The aim is to find the biaxial strain in the (110) plane at which the electronic permittivity of ZrO2 (P4_2/nmc) equals 5.580 to within 0.005. Calculations were performed with PBE in Quantum ESPRESSO 7.5. The computed settings are restricted to -3.6, -2.4, -1.2 and 0 %.

The initial calculation at 0 % yields 5.478. An end setting was used first and its value is too low. Only one side is left to search, and -2.4 % comes next, with 5.539. A linear estimate based on the last two runs gives about -4.0 %. Of the available settings, -3.6 % is closest. It yields 5.580. This value lies within the tolerance of the target, and the search stops here.